## Searching crystals of space group C2 that contain oxygen for a chosen band gap

The goal here is to find, among 11 crystals of space group C2 that contain oxygen, a crystal with a band gap of 3.650 eV, within 0.070 eV. Each candidate is calculated separately with PBE in Quantum ESPRESSO 7.5. Note the two steps: the structures were relaxed with PBEsol, and the properties were calculated afterwards with a different method. Here are the candidates with their mean atomic mass, which is known in advance.

```json
[
  {"candidate": "Zr3Hf3O2", "mean atomic mass (u)": 105.14},
  {"candidate": "LaYTaNbO8", "mean atomic mass (u)": 52.47},
  {"candidate": "Ta2ZnO6", "mean atomic mass (u)": 58.14},
  {"candidate": "Ca2SiGeSn2O10", "mean atomic mass (u)": 36.14},
  {"candidate": "YHf2InO7", "mean atomic mass (u)": 61.15},
  {"candidate": "HfTiO4", "mean atomic mass (u)": 48.39},
  {"candidate": "Mg3ZnSi4O12", "mean atomic mass (u)": 22.13},
  {"candidate": "LuYSi2O7", "mean atomic mass (u)": 39.28},
  {"candidate": "Li2TaNbO6", "mean atomic mass (u)": 38.37},
  {"candidate": "SiGeO4", "mean atomic mass (u)": 27.45},
  {"candidate": "Ti3GeO8", "mean atomic mass (u)": 28.69}
]
```

The choice of candidate is guided by earlier results for crystals of space group C2 that contain oxygen, in which a higher mean atomic mass mostly came with a smaller band gap. First, we calculate Mg3ZnSi4O12. The result is 4.259 eV. Too high. The next choice is Ti3GeO8, with a higher mean atomic mass of 28.69 u, and it yields 3.584 eV. With a result this close to 3.650 eV, this crystal is the answer, found after two runs.